The question is which biaxial strain in the (001) plane gives Ba2TiSnO6 (Pmm2) a minimum direct gap of 2.40 eV, to within 0.02 eV. I answered it with RPBE calculations in SIESTA. The structures were relaxed with PBE beforehand. Runs are only available at -1.5, -0.75, 0, +0.75 and +1.5 %.

A first run at 0 % gives 2.17 eV. Too low, but one run can't show which way to move. A second run at -1.5 %: 2.41 eV. That is close enough, so the search stops after two runs. Between the runs, exactly 2.40 eV corresponds to about -1.437 % by interpolation.